### Si5GeN8 (I-4): the biaxial strain in the (110) plane required for a given volume per atom

What biaxial strain in the (110) plane brings the volume per atom of Si5GeN8 (I-4) to 9.574 Å³, within 0.030 Å³? This was settled by calculations with SevenNet-l3i5+D3(BJ), using SevenNet 0.13.0. No runs can be made at settings other than -2, -1, 0, +1 and +2 %.

The first run, at 0 %, gave 9.847 Å³. So far the value is too high. The next setting, -2 %, was picked on the side indicated by the fact that stretching a crystal usually gives it more volume, and it gave 9.560 Å³. With this result the target of 9.574 Å³ is reached within the tolerance, and the search was ended after two runs. By interpolation between the runs, exactly 9.574 Å³ would be reached at about -1.90 %.